## The minimum optical phonon frequency of Al2O3 (R-3c) as a function of biaxial strain in the (0001) plane

Using PBE in Quantum ESPRESSO, we looked for the biaxial strain in the (0001) plane at which the minimum optical phonon frequency of Al2O3 (R-3c) comes to 286.1 cm⁻¹, allowing a deviation of 1.0 cm⁻¹. The available runs are restricted to -2, -1, 0, +1 and +2 %, and intermediate settings were not computed.

A first calculation at −1 % yields 296.9 cm⁻¹. Since the value is too high and one run cannot tell which way to go, we checked 0 % as well and found 291.3 cm⁻¹. A straight line through the last two runs reaches the target at about +0.9 %. The nearest available setting is +1 %, which gives 285.5 cm⁻¹. This is within the tolerance, which ends the search after three runs.

The table below lists all runs described above, in the order in which they were made.

| strain (%) | min. optical phonon at Γ (cm⁻¹) |
|---|---|
| −1 | 296.9 |
| 0 | 291.3 |
| 1 | 285.5 |